This page tracks a search among 11 crystals of space group Cmcm. The goal is an effective hole mass of 0.93 mₑ, give or take 0.08 mₑ. Candidates are calculated one by one with PBEsol in VASP.

We already have band gaps for all candidates from earlier calculations. They are listed below.

| candidate | band gap (eV) |
|---|---|
| Y3TaO7 | 3.462 |
| MgHgHF3 | 2.790 |
| ThZnSe3 | 0.663 |
| Hf3N2O3 | 3.248 |
| MgCdHF3 | 4.143 |
| Ca3Mn2O7 | 0.385 |
| Li2SeO4 | 3.477 |
| CsAu2Br3 | 1.282 |
| MgZnHF3 | 4.843 |
| ScBiSeO2 | 0.917 |
| Li2CrO4 | 2.411 |

In earlier results for crystals of space group Cmcm, candidates whose band gap is larger mostly have an effective hole mass that is larger. We rely on this when choosing. First up is MgHgHF3, with an effective hole mass of 2.04 mₑ. The result is above the target. The next candidate should have a smaller band gap. We take ThZnSe3, whose band gap is 0.663 eV, and get 0.26 mₑ. From a linear estimate, the target sits at a band gap of about 1.464 eV. CsAu2Br3 (1.282 eV) is the closest candidate left. We get 0.90 mₑ. This is the crystal the search was after. It took three runs to find it.